Search for a target minimum direct gap among crystals that contain nitrogen

The search seeks, among 9 crystals that contain nitrogen, one with a minimum direct gap of 2.4 eV to within 0.1 eV, calculating each candidate in turn with vdW-DF-cx in SIESTA. All structures are those obtained by prior relaxation with PBE. The table lists the known mean atomic mass of every candidate.

| candidate | structure | mean atomic mass (u) |
|---|---|---|
| Ti3Si3N8 | P-6 | 24.3 |
| MgSiN2 | I-42d | 20.1 |
| AlGa2N3 | Cc | 34.7 |
| Si2GeN4 | Pm | 26.4 |
| AlGa5N6 | P31m | 38.3 |
| Ge5SnN8 | F-43m | 42.4 |
| Lu2ZrS2N2 | P-6m2 | 76.2 |
| ScInN2 | R-3m | 46.9 |
| Hf3Si3N8 | P-6 | 52.3 |

For crystals that contain nitrogen, earlier results indicate that the minimum direct gap mostly falls as the mean atomic mass rises: a higher mean atomic mass usually means a smaller minimum direct gap. This informs the selection.

The first calculation, of MgSiN2, yields 3.7 eV. The value is too high. ScInN2 is calculated next, because its mean atomic mass of 46.9 u is higher. The result is 1.4 eV. The last two results, joined by a straight line, point to a mean atomic mass near 35.2 u. Among those left, AlGa2N3 at 34.7 u is closest, and it gives 2.4 eV. This crystal meets the criterion, and the search concludes after three runs.